Dependence of the density of AlCuTe2 (I-42d) on biaxial strain in the (001) plane, with a search for a set value

The aim is to find the biaxial strain in the (001) plane that brings the density of AlCuTe2 (I-42d) to 5.23 g/cm³ within 0.01 g/cm³, using PET-OMat-S calculations performed in UPET. The available runs are restricted to the settings -2.4, -1.6, -0.8 and 0 %.

The first run, at 0 %, gives 5.13 g/cm³.

The last value was too low. Because stretching a crystal usually lowers its density, the search continued at -0.8 %, where the value is 5.16 g/cm³.

From the last two runs, a linear estimate puts the target at approximately -2.67 %. The next run is therefore at -2.4 %, the nearest setting available, and gives 5.23 g/cm³.

The run at -2.4 % gives 5.23 g/cm³ and thus meets the target of 5.23 g/cm³, after three runs.